We sought, among 9 crystals that contain gallium, one with a maximum zone-centre phonon frequency without LO shift of 331.8 cm⁻¹, within 20.0 cm⁻¹. The maximum zone-centre phonon frequency without LO shift was calculated for one candidate at a time, using PBEsol in Quantum ESPRESSO. The bulk modulus of each candidate, known from earlier calculations, is listed in the following table.

```json
[
  {"candidate": "AlGaIn2O4", "structure": "P-3m1", "bulk modulus (GPa)": 149.25},
  {"candidate": "Al3GaSb4", "structure": "P-4m2", "bulk modulus (GPa)": 53.71},
  {"candidate": "AlGa2As2P", "structure": "Imm2", "bulk modulus (GPa)": 75.70},
  {"candidate": "GaAlAs2", "structure": "P3m1", "bulk modulus (GPa)": 71.41},
  {"candidate": "GaNi", "structure": "CsCl type", "bulk modulus (GPa)": 177.53},
  {"candidate": "Ga4SbAs2P", "structure": "P-42m", "bulk modulus (GPa)": 67.90},
  {"candidate": "Ga2BP3", "structure": "Imm2", "bulk modulus (GPa)": 104.49},
  {"candidate": "GaAlN2", "structure": "P4/mmm", "bulk modulus (GPa)": 248.89},
  {"candidate": "GaAl3N4", "structure": "P-4m2", "bulk modulus (GPa)": 198.11}
]
```

Earlier results for crystals that contain gallium show that those with a higher bulk modulus mostly have a higher maximum zone-centre phonon frequency without LO shift, and this trend guided the choice of candidates. With GaAl3N4 as the first candidate, the maximum zone-centre phonon frequency without LO shift is 814.6 cm⁻¹. Next, Al3GaSb4 was chosen for its lower bulk modulus of 53.71 GPa, since the previous value was too high. It yields 335.3 cm⁻¹. The search among crystals stopped here, with the sought crystal identified after two runs.